Searching crystals of three elements for a given estimated Vickers hardness

Candidates: 11 crystals of three elements. Target estimated Vickers hardness: 3.37 GPa, within 0.20 GPa. Method: PET-OMAD-S in UPET 0.3.1, one candidate at a time. Known values of the volume per atom, from earlier calculations, are as follows:

| candidate | structure | volume per atom (Å³) |
|---|---|---|
| Ga3AsN2 | I-4m2 | 14.54 |
| Si3Ge3Sn2 | Pm | 24.38 |
| Al2In3As5 | Imm2 | 25.94 |
| Ga3Sb2As | I-4m2 | 26.50 |
| In3SbAs2 | Cm | 30.31 |
| B4AsP3 | Cm | 12.07 |
| In4AsN3 | P-43m | 18.25 |
| In7BAs8 | Pmm2 | 26.13 |
| AlIn2P3 | P3m1 | 23.67 |
| AlGa3Sb4 | R3m | 28.66 |
| Al5InP6 | Cm | 21.21 |

Among crystals of three elements, a larger volume per atom mostly goes with a lower estimated Vickers hardness. Earlier results show this. The choice of candidate follows it. The search starts with Al5InP6. The result is 5.83 GPa. The result exceeds the target. So the search moves to a larger volume per atom, picking Si3Ge3Sn2 (24.38 Å³). The result is 4.79 GPa. By a linear estimate, the target lies near a volume per atom of 28.71 Å³. The next candidate is AlGa3Sb4 (28.66 Å³), the closest left. It gives 4.08 GPa. That is too high. The next candidate has a larger volume per atom: In3SbAs2, at 30.31 Å³. It gives 3.43 GPa. This crystal fits the requirement. No further candidates are needed.